Aim: a crystal among 16 crystals that contain tantalum with a minimum direct gap of 2.88 eV, within 0.10 eV. Method: BLYP in SIESTA, one candidate at a time. The candidates and their known mean atomic masses:

| candidate | mean atomic mass (u) |
|---|---|
| ScTaPd2Sn2 (R3m) | 112.7 |
| LaTaO4 (P2/c) | 64.0 |
| YTaO4 (P2/c) | 55.6 |
| ScTaO4 (P2/c) | 48.3 |
| Ta2O5 (Cmmm) | 63.1 |
| KTaO3 (cubic perovskite) | 53.6 |
| ScTaPd2Pb2 (R3m) | 142.2 |
| TaAgO3 (cubic perovskite) | 67.4 |
| ScTaPd2Si2 (R3m) | 82.5 |
| TaNbO5 (Pm) | 50.6 |
| Ta2O5 (Cm) | 63.1 |
| Ta2O5 (C2/c) | 63.1 |
| Li3TaO4 (Pmn2_1) | 33.2 |
| LuTaO4 (P2/c) | 70.0 |
| NaLiTa2O6 (R32) | 48.8 |
| Ta2O5 (I4/mmm) | 63.1 |

Among crystals that contain tantalum, a higher mean atomic mass has mostly gone with a smaller minimum direct gap in earlier results. I let this guide my choice.

1. I begin with Ta2O5 (I4/mmm) and obtain a minimum direct gap of 1.56 eV.
2. With the result below the target, I go to a lower mean atomic mass and calculate Li3TaO4 (33.2 u). It gives 5.35 eV.
3. Linear estimate from the last two results: the target at a mean atomic mass near 52.7 u. The closest remaining candidate is KTaO3, with 53.6 u, and it yields 2.69 eV.
4. A straight line through the last two results puts the target at a mean atomic mass of about 52.1 u. Among the remaining candidates, TaNbO5 comes nearest (50.6 u). It gives 2.18 eV.
5. The result for TaNbO5 went against the expected direction, so the mean atomic mass is not all that matters. I carry on with the search. With the result below the target, I go to a lower mean atomic mass and calculate ScTaO4 (48.3 u). It gives 3.86 eV.
6. The last value is too high. I continue with NaLiTa2O6, whose mean atomic mass of 48.8 u is higher, and get 2.83 eV.

With this crystal the target is met, and I end the search after six runs.